Target electronic permittivity: a search over crystals that contain oxygen

Which of 12 crystals that contain oxygen has an electronic permittivity of 7.37, within 0.20? The electronic permittivity is calculated one candidate at a time with PBE in VASP 6.6.1.

The minimum direct gap of each candidate is known from earlier calculations:

| candidate | structure | minimum direct gap (eV) |
|---|---|---|
| Ba2PbO4 | Pbam | 1.5 |
| Ce2ZrO6 | P-3m1 | 1.7 |
| AlAsO3 | R3m | 4.5 |
| AlPO4 | I-4 | 5.7 |
| MgAl2SiO6 | P-6m2 | 1.4 |
| BaSrHf2O6 | Cmmm | 3.8 |
| SrZrO3 | I4/mcm | 3.7 |
| Zr3HfO8 | P2 | 4.3 |
| SiO2 | P6_322 | 5.5 |
| LiRhO2 | R-3m | 1.4 |
| ScTaO4 | I4_1/a | 4.0 |
| TiGeO4 | P-42_1m | 1.5 |

For crystals that contain oxygen, a larger minimum direct gap mostly goes with a lower electronic permittivity. The choice of candidate follows this. We start with Zr3HfO8, which gives 4.97. Too low. Next is Ce2ZrO6, whose minimum direct gap is smaller at 1.7 eV. The result is 7.37. This is the crystal sought. The search ends after two runs.